Which of 8 crystals of space group I-42m reaches a minimum direct gap of 4.142 eV? A deviation of up to 0.090 eV is accepted. The candidates are calculated one after the other, using r2SCAN+rVV10 in the unnamed plane-wave code. The candidates and their known mean atomic masses are as follows.

```
candidate  mean atomic mass (u)
Ag2WSe4                   102.2
KHf2BiO6                   70.1
Mg2AlAgS4                  39.0
LaYGa2O6                   46.3
Ga4SbAsP2                  67.2
Al4SbAsP2                  45.8
LaGa2BiO6                  58.3
In4SbAsP2                  89.7
```

For crystals of space group I-42m, earlier results link the mean atomic mass to the minimum direct gap. A higher mean atomic mass mostly means a smaller minimum direct gap. Candidates are chosen accordingly.

Run 1: KHf2BiO6. Result: 2.894 eV. The result falls short. The search moves to a lower mean atomic mass. The candidate is LaYGa2O6, at 46.3 u. The result is 4.113 eV. This is the crystal looked for. The search concludes.